## Tuning the volume per atom of Al6GaN7 (R3m) by pressure

We looked for the pressure at which Al6GaN7 (R3m) has a volume per atom of 10.33 Å³, to within 0.04 Å³, using SevenNet-l3i5+D3(BJ) in SevenNet. Only the settings 0, 5, 10 and 20 GPa were available for the runs.

At 0 GPa, the first calculation gave 10.58 Å³. Because pressure lowers the volume per atom and the last result was too high, the next setting followed directly: 5 GPa. Its run gave 10.34 Å³. The run at 5 GPa gave 10.34 Å³, which met the target of 10.33 Å³. The search took two runs.